Calculations with PBE in GPAW are used to find, among 10 crystals of three elements, one with a maximum zone-centre phonon frequency without LO shift of 608 cm⁻¹ within 10 cm⁻¹. Each calculation treats a single candidate. The table below gives the known mean atomic mass of every candidate.

```
candidate,structure,mean atomic mass (u)
YSc2N3,P-3m1,37
Al2SbAs,P3m1,63
BeInP,P4/nmm,52
GePb3Se4,P4/mmm,126
Cr2PCl,P-4m2,43
CdPb3S4,Pmmm,108
NaScPd2,P4/mmm,70
ScBN2,P3m1,21
La2Se2S,P-6m2,94
LiIn4Cu,I422,88
```

Earlier results for crystals of three elements show that those with a higher mean atomic mass mostly have a lower maximum zone-centre phonon frequency without LO shift. This guides the choice of the next candidate.

ScBN2 is calculated first and gives 1066 cm⁻¹.

The value lies above the target. Choosing a higher mean atomic mass, the next candidate is LiIn4Cu at 88 u, giving 355 cm⁻¹.

A straight line through the two latest results reaches the target at a mean atomic mass near 64 u. With 63 u, Al2SbAs is the nearest remaining candidate and gives 345 cm⁻¹.

Against the expected tendency, Al2SbAs lies further from the target than the previous candidate. The mean atomic mass is thus not the only factor, and the search goes on. Being below the target, the result points to a crystal with a lower mean atomic mass. For Cr2PCl, with 43 u, the calculation gives 375 cm⁻¹.

This is too low, so a crystal with a lower mean atomic mass is taken next: YSc2N3, with a mean atomic mass of 37 u. It gives 602 cm⁻¹.

This crystal is therefore the one sought, and the search ends.